The goal is a maximum gap near the Fermi level of 0.992 eV for AsS2 (P2_1), with a tolerance of 0.010 eV. We vary the share of S replaced by Te and calculate each case with rVV10 in the unnamed code. The available settings are limited to 0, 2.08, 3.12 and 6.25 %. Other settings cannot be computed.

At 3.12 %, the starting point, the value comes out as 0.949 eV.

That is too low. One run does not show which way to go, so a second run follows at 2.08 %. It gives 0.986 eV.

That value is near enough to the target, so we stop after two runs.